### Finding the pressure that gives K2GaBO4 (F-43m) the wanted lattice parameter a

At which pressure does the lattice parameter a of K2GaBO4 (F-43m) come to 7.5299 Å, within 0.0100 Å? Calculations with r2SCAN in VASP answer this. For this exercise, the available settings are limited to 0, 2.5, 5 and 7.5 GPa.

Starting at 7.5 GPa, the result is 7.4249 Å. So far the result is too low, and it is known that pressure usually shortens the lattice parameters. The search therefore continues with 5 GPa and obtains 7.4670 Å. That moved in the right direction, though not far enough. Going further, to 0 GPa, gives 7.5617 Å. The last two runs, joined by a straight line, point to about 1.7 GPa. At 2.5 GPa, the nearest setting available, the result is 7.5123 Å. Since 7.5299 Å lies between the results for the adjacent settings 0 GPa and 2.5 GPa, and neither is within the tolerance, no available setting fits. The best we can report is 2.5 GPa, giving 7.5123 Å. Linear interpolation between the two suggests about 1.6 GPa.